We look among 9 crystals of space group Imm2 for a maximum zone-centre phonon frequency without LO shift of 357.5 cm⁻¹, within 10.0 cm⁻¹. The maximum zone-centre phonon frequency without LO shift is computed for a single candidate at a time, using r2SCAN in VASP 6.6.1.

Earlier calculations give the volume per atom of each candidate. The table lists them.

| candidate | volume per atom (Å³) |
|---|---|
| B3As2P | 13.0 |
| Al5SbAs2P2 | 23.1 |
| Al2GaSb2As | 27.1 |
| TaNbAs2 | 17.5 |
| Al2GaB2As5 | 18.9 |
| Mg3Te2Se | 31.0 |
| GaIn2SbAs2 | 28.5 |
| In3SbAsP | 29.6 |
| SiGe5 | 22.3 |

Earlier results give a useful hint, at least for crystals of space group Imm2. The volumes per atom and maximum zone-centre phonon frequencies without LO shift mostly move in opposite directions. So a candidate with a larger volume per atom likely has a lower maximum zone-centre phonon frequency without LO shift.

First up is Al5SbAs2P2, with a maximum zone-centre phonon frequency without LO shift of 435.3 cm⁻¹.

To bring the value down, we need a larger volume per atom. Al2GaSb2As has 27.1 Å³ and gives 350.8 cm⁻¹.

This crystal is the one that was sought, and the search stops.